Which of 11 crystals of space group Pmmm that contain iridium has a lattice parameter c of 5.500 Å, within 0.070 Å? Candidates were calculated one after another with PBEsol in Quantum ESPRESSO.

Already known for all candidates, the mean atomic mass is shown below.

```
candidate   mean atomic mass (u)
Al4CoNi2Ir                 59.56
PtIrWMo                   166.77
Co2AgIr                   104.49
NbCoIrRu                  111.28
NiPtIrRu                  136.77
AlIrWMo                   124.75
IrRuWMo                   143.27
InCuAgIr                  119.61
RhIrWMo                   143.73
CoIrRuW                   134.02
TaCoIrRu                  133.29
```

Earlier results for crystals of space group Pmmm that contain iridium show that those with a higher mean atomic mass mostly have a smaller lattice parameter c, and this trend guided the choice of candidates. With RhIrWMo as the first candidate, the lattice parameter c is 3.878 Å. Being too low, the value calls for a lower mean atomic mass. For Al4CoNi2Ir, with 59.56 u, the result is 5.775 Å. Next, Co2AgIr was chosen for its higher mean atomic mass of 104.49 u, since the previous value was too high. It yields 5.459 Å. With this result within the tolerance, the crystal meets the target of 5.500 Å, and no further candidates were examined.